Which strain along [0001] under uniaxial stress gives CdZnS2 (P3m1) a band gap of 2.54 eV, within 0.01 eV? To find out, we calculate the band gap with HSE06@PBE in GPAW 26.7.0 at several settings. We did not relax the structures with the same method: that step had already been done with PBEsol. Only the settings -3.6, -2.4, -1.2 and 0 % are open to calculation, and no values in between can be tried.

The search opens with a run at 0 %, which gives 2.44 eV. Starting at an end of the range gave a value that was too low. That leaves a single direction to search in, and the next choice is −2.4 %. It yields 2.55 eV. This result lies within the tolerance, which completes the search. Interpolation between the runs places exactly 2.54 eV at about −2.18 %.